# Finding the pressure at which Sb2Te3 (R-3m) reaches a target lattice parameter c

Calculations with r2SCAN+rVV10 in VASP 6.6.1 are used to locate the pressure at which Sb2Te3 (R-3m) has a lattice parameter c of 29.25 Å, within 0.09 Å. Calculations are available only at 0, 1.5, 3 and 6 GPa.

The first run, at 0 GPa, gives 31.02 Å. So far the value is too high. It is known that pressure usually shortens the lattice parameters. The next run accordingly used 3 GPa and obtained 29.76 Å. The last step went in the right direction but not far enough, so the next run is made further on, at 6 GPa. It gives 29.19 Å. The value falls within the tolerance, which ends the search after three runs. Interpolation between the runs places the exact value of 29.25 Å at about 5.68 GPa.

The following table summarises every run discussed above, listed in the order of execution.

| pressure (GPa) | c (Å) |
|---|---|
| 0 | 31.02 |
| 3 | 29.76 |
| 6 | 29.19 |